**Selection from crystals of space group R32 by volume per atom**

Among 13 crystals of space group R32, one with a volume per atom of 15.39 Å³ to within 0.50 Å³ was sought. Candidates were calculated one at a time with MACE-MPA-0 in MACE. The mean atomic mass is already known for every candidate and is listed below.

| candidate | mean atomic mass (u) |
|---|---|
| YInO3 | 50 |
| LuSc2TiO6 | 41 |
| GaInSe3 | 84 |
| GaInTe3 | 113 |
| PtMo2 | 129 |
| KLiNb2O6 | 33 |
| LaCr2BO6 | 35 |
| Ta2CuHgO6 | 72 |
| ScBiO3 | 60 |
| LiTaO3 | 47 |
| SnPbO3 | 75 |
| Mg5Pb | 55 |
| CaZrGa2O6 | 37 |

For crystals of space group R32, earlier results indicate that the volume per atom is mostly larger where the mean atomic mass is higher. This relation was used to choose candidates.

Calculation starts with LiTaO3, which gives 12.53 Å³.

Since the value is below the target, the next choice is ScBiO3, whose mean atomic mass is higher at 60 u. The result is 14.45 Å³.

Joining the last two results by a straight line gives an estimated mean atomic mass of about 66 u, and Ta2CuHgO6, with 72 u, is the closest candidate left. Its result is 12.34 Å³.

Contrary to the rule of thumb, the value for Ta2CuHgO6 lies further from the target, which indicates that the mean atomic mass alone does not decide the outcome. Since the value falls short, a candidate with a higher mean atomic mass comes next. That is GaInSe3 (84 u), which gives 24.32 Å³.

A linear estimate from the last two results places the target near a mean atomic mass of 75 u, so SnPbO3, at 75 u the closest among those left, is calculated next. It yields 15.44 Å³.

This matches 15.39 Å³ within the tolerance, and the search ends with this crystal.